# Searching films that contain sulfur for a target electron affinity

Which of these 11 films that contain sulfur has an electron affinity of 4.7 eV, within 0.1 eV? We find out by running PBE in the unnamed plane-wave code on one candidate at a time. From earlier calculations we already have the band gap of each candidate, and we put them in a table.

| candidate | crystal structure | film | band gap (eV) |
|---|---|---|---|
| Ag2S(010) | Cmcm | 3.7 Å | 2.161 |
| MgZnSeS(11-20) | P3m1 | 12.1 Å | 2.350 |
| Pb6Te2SeS3(110) | P2/m | 11.5 Å | 0.529 |
| SnPb4Te2S3(010) | I4mm | 12.5 Å | 0.485 |
| Cd3TeS2(11-20) | P-3m1 | 8.0 Å | 0.359 |
| Zn3CdSe2S2(11-20) | P3m1 | 4.0 Å | 2.497 |
| CdHgS2(11-20) | P3m1 | 8.4 Å | 1.339 |
| AuPS4(100) | I-4 | 6.6 Å | 1.080 |
| KYS2(11-20) | R-3m | 8.1 Å | 2.527 |
| SnS2(110) | I-42d | 13.0 Å | 1.456 |
| Mg3HgSeS3(11-20) | P3m1 | 8.3 Å | 2.021 |

We lean on a trend from earlier results. In films that contain sulfur, the ones with a larger band gap mostly show a smaller electron affinity, and that tells us where to look. First up is Ag2S(010). It comes out at 3.6 eV. Too low. We move to a smaller band gap and take AuPS4(100), whose band gap is 1.080 eV. It gives 5.1 eV. If we draw a straight line through the last two points, the target sits near a band gap of 1.368 eV. The closest remaining candidate is CdHgS2(11-20), at 1.339 eV, and it gives 4.6 eV. The calculation for CdHgS2(11-20) gives 4.6 eV, and that meets the target.